Goal: find the pressure at which the mean nearest-neighbour distance of Sn2Pb3O7 (I4/mmm) reaches 2.169 Å, within 0.003 Å. Calculations with PBEsol in VASP answer this. The settings open to us are limited to 0, 5, 10 and 15 GPa.

A first calculation at 5 GPa yields 2.146 Å. Current result too low, and pressure usually brings the atoms closer together, so the search moves to 0 GPa. Result: 2.170 Å. This is within the tolerance, so the search ends. Exactly 2.169 Å would need about 0.21 GPa, interpolated between the runs.